The task is to find a crystal with a band gap of 6.8 eV, within 0.3 eV, among 12 crystals that contain calcium. Calculations run one by one with r2SCAN in the unnamed code.

Table of formation energies, one per candidate, from earlier calculations:

| candidate | formation energy (eV/atom) |
|---|---|
| Ca2Zr2S3O3 (Fmm2) | -2.760 |
| SrCa5V4O14 (Amm2) | -3.017 |
| CaF2 (P6_3/mmc) | -4.054 |
| CaF2 (rutile) | -4.162 |
| Ca2Hf2S3O3 (Fmm2) | -2.784 |
| Ca2C (antifluorite) | 0.188 |
| Ca2CuCl2O2 (I4/mmm) | -2.327 |
| CaTiO3 (I4/mcm) | -3.433 |
| Sr3Ca3V4O14 (Cmmm) | -3.019 |
| Ba2CaTi4PbO12 (Fmm2) | -3.180 |
| Sr2CaV2O7 (Amm2) | -3.019 |
| Ca2Ti2S3O3 (Fmm2) | -2.570 |

Known trend for crystals that contain calcium: as formation energy rises, band gap mostly falls. The choice of candidates follows this.

Candidate 1 is Ca2Zr2S3O3. The calculated band gap is 1.8 eV. Too low. So the next pick has a lower formation energy. CaF2 (rutile), with -4.162 eV/atom, gives 7.6 eV. The two latest results on a straight line point to a formation energy near -3.969 eV/atom. Of the remaining crystals, CaF2 (P6_3/mmc) is closest, with -4.054 eV/atom. It gives 6.9 eV. This is the crystal that was looked for. The search ends here.